## Elastic constant C33 among crystals of space group R-3m

The aim is to identify, among 11 crystals of space group R-3m, a crystal with an elastic constant C33 within 10.00 GPa of 78.39 GPa. The elastic constant C33 is obtained with PET-OMat-S in UPET 0.3.1 for a single candidate at a time.

The table below gives, for each candidate, the volume per atom obtained in earlier calculations.

```json
[
  {"candidate": "CoCu4", "volume per atom (Å³)": 11.6},
  {"candidate": "Pb5TeSe4", "volume per atom (Å³)": 31.1},
  {"candidate": "CoMoSi4", "volume per atom (Å³)": 14.3},
  {"candidate": "Zn2Cu5", "volume per atom (Å³)": 12.5},
  {"candidate": "SrCoF6", "volume per atom (Å³)": 12.8},
  {"candidate": "TiNb3N4", "volume per atom (Å³)": 10.7},
  {"candidate": "Li2NiAg4Pt", "volume per atom (Å³)": 15.5},
  {"candidate": "Ti3Co4Cu", "volume per atom (Å³)": 12.5},
  {"candidate": "Li2ScVRh4", "volume per atom (Å³)": 13.9},
  {"candidate": "MnFe2CoNi12", "volume per atom (Å³)": 11.0},
  {"candidate": "Al2AsP", "volume per atom (Å³)": 17.5}
]
```

Among crystals of space group R-3m, a larger volume per atom has generally gone together with a lower elastic constant C33 in earlier results, and the search makes use of this. The search begins with CoCu4. Its elastic constant C33 is calculated to be 261.14 GPa. The value lies above the target. The search therefore turns to Al2AsP, whose volume per atom of 17.5 Å³ is larger, and obtains 156.10 GPa. A larger volume per atom is called for, as the last value was too high. For Pb5TeSe4, with a volume per atom of 31.1 Å³, the calculation gives 59.19 GPa. The search is concluded with a negative result. According to the results so far and the rule applied, the volume per atom of the sought crystal ought to lie in the interval from 17.5 Å³ to 31.1 Å³. Every untried candidate lies outside it. The closest value recorded is 59.19 GPa, for Pb5TeSe4.